We looked for the biaxial strain in the (001) plane that brings the mean nearest-neighbour distance of CoNiIr2Si4 (Pm) to 2.3459 Å (tolerance 0.0005 Å), calculating with PBE in VASP 6.6.1. The settings open to us are limited to -1.5, -1, -0.5 and 0 %.

At 0 % the result is 2.3528 Å.

The value so far is too high. Since stretching a crystal usually moves its atoms apart, the next run uses −1 %, which gives 2.3462 Å.

Close enough to 2.3459 Å, so the search is complete.